SiGe (Cm): locating a target lattice parameter c as a function of share of Ge replaced by Bi

The share of Ge replaced by Bi required for the lattice parameter c of SiGe (Cm) to reach 15.3725 Å, within a tolerance of 0.0020 Å, is located by a series of MACE-MPA-0 runs in MACE. Runs could be performed at 0, 5.56, 8.33 and 16.67 % only.

An initial run at 8.33 % yields 15.3925 Å. The result is too high. Since a single run does not indicate which direction to take, a further calculation at 0 % is made, yielding 15.3722 Å. With this value, the target of 15.3725 Å is reached within the tolerance after two runs, and the search was stopped.